This section searches for the biaxial strain in the (010) plane that gives B5P3N2 (Imm2) a mean nearest-neighbour distance of 1.7375 Å, with a tolerance of 0.0010 Å. All runs use PET-OMAD-S, as implemented in UPET 0.3.1. Calculations are available only at 0, +1, +2 and +3 %.

The first run, at 0 %, gives 1.7096 Å. It is known that stretching a crystal usually moves its atoms apart. With the value so far too low, the search moves to +2 %, which yields 1.7288 Å.

A straight line through the last two runs reaches the target at about +2.9 %. The nearest available setting is +3 %, which gives 1.7370 Å. With this result inside the tolerance, the search is complete after three runs.